Task: find the biaxial strain in the (001) plane at which the band gap of RbCl (rock salt) reaches 7.86 eV, within 0.01 eV. Calculations with G0W0@PBE in VASP 6.6.1 answer this. These calculations used structures already relaxed with PBEsol. The available settings are -3, -1.5, 0, +1.5 and +3 %, and nothing in between can be run.

A first calculation at 0 % returns 7.76 eV. That is too low. One run cannot show which way to go, so a second one follows at +1.5 %. It gives 7.67 eV. The last two results, joined by a straight line, point to about -1.7 %. At -1.5 %, the closest setting, the value is 7.81 eV. Drawing a straight line through the last two results puts the target at about -2.6 %. The run at -3 %, the nearest setting, gives 7.86 eV. Close enough to 7.86 eV. The search stops after four runs.

For reference, the runs in the order they were carried out:

| strain (%) | band gap (eV) |
|---|---|
| 0 | 7.76 |
| 1.5 | 7.67 |
| -1.5 | 7.81 |
| -3 | 7.86 |